PBE calculations in Elk 10.4.9 locate the pressure that gives BN (P6_3/mmc) a minimum direct gap of 3.187 eV, within 0.020 eV. The crystal structures come from an earlier relaxation with rev-vdW-DF2. We can run calculations only at 0, 1, 2 and 4 GPa.

Starting at 0 GPa, the result is 3.544 eV. The search opens at the extreme end of the range, and the result there is too high. That leaves settings on one side only. We run 2 GPa next and obtain 3.328 eV. The linear estimate from the last two runs puts the target near 3.3 GPa. We run the closest setting, 4 GPa, and get 3.183 eV. This is close enough to 3.187 eV to meet the tolerance, so no further runs follow.

The runs described above appear below in chronological order.

```
pressure (GPa)  minimum direct gap (eV)
0                                 3.544
2                                 3.328
4                                 3.183
```